## Picking one of the crystals that contain nickel by its Fermi velocity

We have 12 crystals that contain nickel. We want one with a Fermi velocity of 3.6 ×10⁵ m/s, give or take 0.1 ×10⁵ m/s. Each candidate is calculated separately with PBE in VASP. We already know the volume per atom for every candidate from earlier calculations. Here they are.

| candidate | structure | volume per atom (Å³) |
|---|---|---|
| NiTe2 | CdI2 type | 23.2 |
| TiAl2Ni | Heusler | 14.2 |
| Ni3Pd | I4/mmm | 12.1 |
| FeNi2 | I4/mmm | 11.2 |
| ZrNiGe2 | Immm | 17.2 |
| FeNiIr2 | P-6m2 | 13.0 |
| In2NiSn | Heusler | 22.1 |
| Fe2CoNi | P4mm | 11.3 |
| CoNiW2 | P4/mmm | 13.5 |
| AlNi2Sb | P4mm | 15.0 |
| AlNi3 | Cu3Au type | 11.3 |
| Nb2CoNi | Pmmm | 14.2 |

Earlier results for crystals that contain nickel show a trend. Those with a larger volume per atom mostly have a higher Fermi velocity. We use this to guide our choice. Let us begin with ZrNiGe2. Its Fermi velocity is 4.2 ×10⁵ m/s. The result is above what we want. We turn to AlNi2Sb, which has a smaller volume per atom of 15.0 Å³. Its calculation gives 5.0 ×10⁵ m/s. With AlNi2Sb, we got further from the target. The rule of thumb did not work here. Other things besides the volume per atom matter. The search goes on. Since the value is above the target, FeNi2 follows, its volume per atom of 11.2 Å³ being smaller. It returns 3.6 ×10⁵ m/s. This crystal is the one we wanted. The search ends after three runs.